## Exercise: tuning the band gap of SnSeS (P3m1) through the number of layers

Our target is a band gap of 1.50 eV for SnSeS (P3m1), with a tolerance of 0.04 eV. The quantity to vary is the number of layers. Calculations are done with HSE06@PBE in GPAW 26.7.0. Before these calculations, all structures had been relaxed with r2SCAN+D3(BJ). Only the settings 1, 2, 3 and 5 layers are available for the calculations.

The first run is at 5 layers. It gives 0.89 eV.
A first result below the target at the outermost setting leaves only one direction open. The search therefore turns to 2 layers and finds 1.50 eV.
The result agrees with the target 1.50 eV within the tolerance. We stop after two runs.